Value of the thickness of a film with (100) faces for a chosen work function in Nb8Au (I4/mmm)

At which thickness of a film with (100) faces does the work function of Nb8Au (I4/mmm) reach 3.653 eV, within 0.009 eV? SOGGA calculations in VASP answer this. Structural relaxation preceded these calculations and used r2SCAN. Calculations are available only at the following settings: 4.8, 9.7, 14.5 and 19.3 Å.

The first run, at 19.3 Å, gives 3.833 eV. A value that is too high at an extreme setting leaves one direction open. The search moves to 9.7 Å, which gives 3.816 eV. The last step went the right way but not far enough, so the next run is at 4.8 Å. It gives 3.658 eV. This is within the tolerance, which ends the search after three runs.